## The maximum atomic spin moment as a selection criterion for crystals that contain tantalum

The task is to find, among 13 crystals that contain tantalum, one with a maximum atomic spin moment of 0.48 μB ± 0.08 μB. Candidates are calculated one after another with PBE in CP2K. Before the search starts, the density of states near the Fermi level of the candidates is already available from earlier calculations. The values are collected here.

| candidate | DOS within 0.2 eV of the Fermi level (states/eV per atom) |
|---|---|
| Ti2TaCo3Ge3 (Amm2) | 0.70 |
| Sr2TaVO6 (P4/mmm) | 0.18 |
| Ba2TaFeO6 (P4/mmm) | 0.21 |
| Ta2CrC3 (Immm) | 0.26 |
| TaCrMoC3 (P3m1) | 0.46 |
| TaNiO4 (Cmmm) | 0.33 |
| TaCo6W (P-6m2) | 0.75 |
| TiTaNi4 (F-43m) | 1.34 |
| TaMnP (P4/nmm) | 0.47 |
| Ba2TaRuO6 (P4/mmm) | 0.27 |
| Ti5TaC4 (P3m1) | 0.52 |
| TiTaO4 (I-4m2) | 0.69 |
| Sr2TaRuO6 (C2/m) | 0.34 |

Earlier results for crystals that contain tantalum show that those with a higher density of states near the Fermi level mostly have a smaller maximum atomic spin moment. This guides the choice of the next candidate.

We start with TiTaNi4. Its maximum atomic spin moment comes out as 0.36 μB. Because the last result falls short of the target, Ti2TaCo3Ge3 is taken next for its lower density of states near the Fermi level of 0.70 states/eV per atom. Its result is 0.58 μB. Since the value is too high, the next crystal should have a higher density of states near the Fermi level. The choice is TaCo6W, at 0.75 states/eV per atom, and it yields 0.46 μB. This crystal is the one that was looked for, so the search ends here.